Which of 12 crystals that contain niobium has a density of states near the Fermi level of 0.834 states/eV per atom, to within 0.040 states/eV per atom? We calculate the density of states near the Fermi level one candidate at a time with LDA in FLEUR.

The known mean atomic mass of each candidate is given in the following table.

| candidate | structure | mean atomic mass (u) |
|---|---|---|
| NbAgIrMo | Pmm2 | 122.2 |
| NbC | rock salt | 52.5 |
| Nb4N3 | I4/mmm | 59.1 |
| SrNbSeO2 | P4/mmm | 58.3 |
| NbRu | CsCl type | 97.0 |
| TaNbVC3 | P3m1 | 60.1 |
| TiTaNbC3 | P3m1 | 59.6 |
| TaNbCrC3 | P3m1 | 60.3 |
| NbWO4 | Cmmm | 56.8 |
| NbAlCo6 | P4/mmm | 59.2 |
| NbMoN2 | P-3m1 | 54.2 |
| NbAs | rock salt | 83.9 |

Among crystals that contain niobium, a higher mean atomic mass has in earlier results mostly gone with a higher density of states near the Fermi level, and we use this to pick the next candidate.

The first candidate is NbWO4, and its density of states near the Fermi level comes out as 0.462 states/eV per atom. Too low, so we pick a higher mean atomic mass. For NbAs, with 83.9 u, we get 0.843 states/eV per atom. This is the crystal we were after, which ends the search after two runs.